Searching crystals that contain caesium for a target volume per atom

Which of the 10 crystals that contain caesium reaches a volume per atom of 26.73 Å³, within 1.00 Å³, follows from calculations with PBE+U in VASP, run for one candidate at a time. The table below gives the known mean atomic mass for all candidates.

| candidate | structure | mean atomic mass (u) |
|---|---|---|
| Cs2V4MnO13 | I4mm | 36.6 |
| CsRb2EuBi4 | Cmcm | 161.5 |
| CsK2MnF7 | P4/mbm | 36.3 |
| CsZnCoF6 | Imma | 41.2 |
| Cs2FeF4 | I4/mmm | 56.8 |
| Cs2SrCo2F8 | R-3m | 47.9 |
| CsFe2F7 | I4/mcm | 37.8 |
| Cs6Ni2O5 | C2/m | 76.5 |
| Cs2Mn2In2O7 | P-31m | 55.2 |
| CsEuBr3 | Pnma | 104.9 |

Among crystals that contain caesium, a higher mean atomic mass mostly goes with a larger volume per atom, according to earlier results. The search uses this to choose candidates.

The first result, for CsRb2EuBi4, is 45.68 Å³.

Since the value lies above the target, the search picks CsEuBr3, whose mean atomic mass of 104.9 u is lower. It gives 42.14 Å³.

The value is too high, so Cs2SrCo2F8, with a lower mean atomic mass of 47.9 u, comes next and gives 20.02 Å³.

A linear estimate from the last two results places the target near a mean atomic mass of 65.2 u. The closest candidate left is Cs2FeF4, at 56.8 u, which yields 20.40 Å³.

The result falls short of the target. The search moves to a higher mean atomic mass and takes Cs6Ni2O5 (76.5 u), which gives 26.12 Å³.

With this match, the search concludes after five runs.